# Locating a given electron affinity among sheets that contain nitrogen

Out of 8 sheets that contain nitrogen, the search looks for one with an electron affinity of 4.59 eV ± 0.10 eV. Each candidate is calculated in turn with LDA in CP2K.

Values of mean nearest-neighbour distance from earlier calculations are available for all candidates and are shown here.

```
candidate          form  mean nearest-neighbour distance (Å)
B4PN3      single layer                               1.5015
ZrBrN          3 layers                               2.3183
AlBN2      single layer                               1.5236
Ga3P2N     single layer                               1.9668
Ga3As2N    single layer                               1.9975
B2SbN      single layer                               1.6378
BN             4 layers                               1.4374
AlB3N4     single layer                               1.4860
```

Among sheets that contain nitrogen, a larger mean nearest-neighbour distance has mostly gone with a larger electron affinity in earlier results, and the search uses this as a guide.

The search starts with ZrBrN, which gives 4.99 eV.

The value is above the target. Next comes a crystal with a smaller mean nearest-neighbour distance: Ga3As2N, at 1.9975 Å. Its result is 4.61 eV.

The search therefore ends with this crystal, having required two runs in total.